Among 8 crystals with the rock-salt structure that contain nitrogen, a crystal with a formation energy of −1.460 eV/atom, within 0.070 eV/atom, is sought. Candidates are calculated one after another with LDA, using Quantum ESPRESSO 7.5. Values of mean atomic mass, already available for each candidate, are as follows.

| candidate | mean atomic mass (u) |
|---|---|
| TiN | 31 |
| ScN | 29 |
| GaN | 42 |
| HfN | 96 |
| InN | 64 |
| ZrN | 53 |
| VN | 32 |
| NbN | 53 |

Among crystals with the rock-salt structure that contain nitrogen, earlier results indicate that a higher mean atomic mass mostly goes with a higher formation energy. The search uses this as a guide.

Beginning with ScN, the calculation yields a formation energy of −2.339 eV/atom. As the value is too low, a candidate with a higher mean atomic mass is selected, namely NbN, with 53 u. Its result is −1.419 eV/atom. The crystal thus meets the target of −1.460 eV/atom, and the search concludes.